For GaSb (zinc blende), the density should come to 5.570 g/cm³, within 0.009 g/cm³, and the task is to find the biaxial strain in the (001) plane that does this. Calculations are made with PBEsol in GPAW. Runs are possible only at the following settings: -1, 0, +1 and +2 %.

The run at -1 % comes out at 5.634 g/cm³. So far the result is too high. It is known that stretching a crystal usually lowers its density. That points to 0 % as the next setting, and it gives 5.572 g/cm³. This lies within the tolerance of the target, so the search ends here.